The aim is to find the biaxial strain in the (0001) plane giving MoP (WC type) a density of 6.871 g/cm³, accurate to 0.020 g/cm³. Each run is an optB88-vdW calculation in SIESTA. The set of possible runs is fixed: -2.4, -1.2, 0, +1.2 and +2.4 %.

We start at 0 %, which gives 7.109 g/cm³.

As stretching a crystal usually lowers its density, and the result so far is too high, +2.4 % is tried next. It yields 6.880 g/cm³. That is close enough to the target of 6.871 g/cm³, and the search stops after two runs.